# Y2CdS4 (spinel): pressure required for a given lattice parameter a

Problem: at which pressure does the lattice parameter a of Y2CdS4 (spinel) reach 11.035 Å, within 0.004 Å? Calculations with LDA in CP2K 2026.2 answer this. Admissible settings: 0, 0.5, 1 and 1.5 GPa. No intermediate values can be computed.

First run: 0.5 GPa, result 11.010 Å.

The value so far is too low. Since pressure usually shortens the lattice parameters, the next run uses 0 GPa. It gives 11.035 Å. The result lies within the tolerance, and the search stops here, after two runs.